### Finding the right biaxial strain in the (010) plane for a chosen density of states near the Fermi level in TiTaSi2 (Immm)

At which biaxial strain in the (010) plane does the density of states near the Fermi level of TiTaSi2 (Immm) reach 0.577 states/eV per atom, to within 0.005 states/eV per atom? Calculations with PBE in CP2K can answer that. Here the choice is restricted: a run can be set up at 0, +1, +2 and +3 %, but nowhere else.

To begin with, a calculation at 0 % yields 0.481 states/eV per atom.

A shortfall at the very edge of the range tells us where not to look. The search therefore continues on the one remaining side with +2 %, which returns 0.539 states/eV per atom.

By a linear estimate from the last two runs, the target lies near +3.3 %. The run at +3 %, the nearest setting available, gives 0.576 states/eV per atom.

That meets the target: at +3 %, the value is 0.576 states/eV per atom, after three runs in all.

All the runs mentioned so far appear in the table below, listed in the order in which they were made.

| strain (%) | DOS within 0.2 eV of the Fermi level (states/eV per atom) |
|---|---|
| 0 | 0.481 |
| 2 | 0.539 |
| 3 | 0.576 |